Task: find which of 15 crystals that contain cadmium has a maximum zone-centre phonon frequency without LO shift of 536.97 cm⁻¹, within 20.00 cm⁻¹. The maximum zone-centre phonon frequency without LO shift is calculated for one candidate at a time with HSE06 in the unnamed code. Starting point: volume per atom per candidate, from earlier calculations.

\begin{tabular}{lr}
\hline
candidate & volume per atom (Å³) \\
\hline
AlCd2AgSe4 (I-42m) & 26.9 \\
AlCd2AuSe4 (I-42m) & 26.6 \\
CdSnAsP (R3m) & 27.2 \\
CdGeP2 (I-42d) & 22.5 \\
In2CdSiO6 (R-3) & 11.3 \\
HfCdN2 (P3m1) & 13.6 \\
Mg3CdTe4 (P-43m) & 34.1 \\
Cd2Pt (antifluorite) & 21.9 \\
CdCu2SiTe4 (Aem2) & 28.6 \\
Lu2CdSiO6 (R-3) & 11.5 \\
CdPbS2 (P4/mmm) & 23.5 \\
CdCu2SiSe2S2 (Fmm2) & 21.0 \\
ZrCdN2 (P3m1) & 13.8 \\
CdCu2SiS4 (Pmn2\_1) & 19.5 \\
ZnCdO2 (P4/mmm) & 11.6 \\
\hline
\end{tabular}

In earlier results for crystals that contain cadmium, volumes per atom and maximum zone-centre phonon frequencies without LO shift mostly moved in opposite directions: a larger volume per atom, a lower maximum zone-centre phonon frequency without LO shift. This trend guides the selection here. Run 1: AlCd2AgSe4, 348.61 cm⁻¹. Below target. The next candidate, CdCu2SiS4, has a smaller volume per atom of 19.5 Å³ and returns 531.18 cm⁻¹. CdCu2SiS4 gives 531.18 cm⁻¹, which is within tolerance. The search is complete after two runs.